# What biaxial strain in the (001) plane gives Li4Nb4SO7 (Cm) the minimum direct gap we want?

The question here is which biaxial strain in the (001) plane brings the minimum direct gap of Li4Nb4SO7 (Cm) to 1.415 eV, within 0.005 eV. We answer it with PBEsol calculations in VASP 6.6.1. Results can be obtained for 0, +0.75, +1.5 and +2.25 % and nothing in between.

A first calculation at 0 % yields 1.521 eV.

The opening run sat at one end of the range of settings, and its value was too high. With only one direction left to explore, we move to +1.5 %, which produces 1.466 eV.

A linear estimate from the last two runs points to about +2.89 %. The nearest setting we can use is +2.25 %, and it gives 1.414 eV.

With this result inside the tolerance, the search is complete after three runs.